At which shear strain between [110] and [001] would the mean nearest-neighbour distance of TaAg (P4/nmm) come to 2.7473 Å, within 0.0020 Å? We answered this with PBEsol runs in VASP 6.6.1. Only the settings 0, +1.5, +3 and +4.5 % were accessible to the calculations.

A first run at +1.5 % gave 2.7616 Å. Too high, with no direction known from one run: the next run was at 0 % and gave 2.7767 Å.

A straight line through the last two runs reached the target at about +2.9 %. The nearest available setting was +3 %, which gave 2.7463 Å. At +3 %, with 2.7463 Å, the target of 2.7473 Å was met. The search took three runs.

For reference, the table gives every run in the order it was made.

| strain (%) | mean nearest-neighbour distance (Å) |
|---|---|
| 1.5 | 2.7616 |
| 0 | 2.7767 |
| 3 | 2.7463 |